Search among crystals of space group R3m for a target maximum atomic spin moment

Sought: a crystal among 8 crystals of space group R3m whose maximum atomic spin moment is 1.20 μB, within 0.10 μB. The maximum atomic spin moment is obtained with PBEsol in VASP, for one candidate at a time.

The following table lists the candidates together with their volume per atom, taken from earlier calculations.

```
candidate   volume per atom (Å³)
CoO                        10.57
AlCoAg                     13.81
HfCrNO                     10.20
GaFeP2O6                   12.64
FePO3                      12.54
MnZn4Se5                   22.85
Mn2CdNiSb2                 19.98
CdFeSO                     13.93
```

The choice was guided by earlier results for crystals of space group R3m, in which the maximum atomic spin moment is mostly larger where the volume per atom is larger. GaFeP2O6 is calculated first. A maximum atomic spin moment of 3.95 μB is obtained. Since the value is too high, a candidate with a smaller volume per atom is chosen. HfCrNO (10.20 Å³) gives 1.13 μB. The target 1.20 μB is thereby met, so this crystal was taken as the one looked for.